**Targeting a prescribed density of Co2NiRuSi8 (P2/m) via the biaxial strain in the (001) plane**

The target is a density of 5.260 g/cm³ ± 0.005 g/cm³ for Co2NiRuSi8 (P2/m). The biaxial strain in the (001) plane is varied and each setting is evaluated with PBEsol in VASP 6.6.1. Calculations are available only at the following settings: -1, -0.5, 0, +0.5 and +1 %.

At 0 %, the initial calculation yields 5.286 g/cm³. The result so far is too high. Given that stretching a crystal usually lowers its density, +1 % is chosen next and yields 5.230 g/cm³. From a straight line through the last two runs, the target lies at about +0.46 %. The run at +0.5 %, the closest available setting, gives 5.259 g/cm³. As this is within tolerance of the target value, no further runs are needed.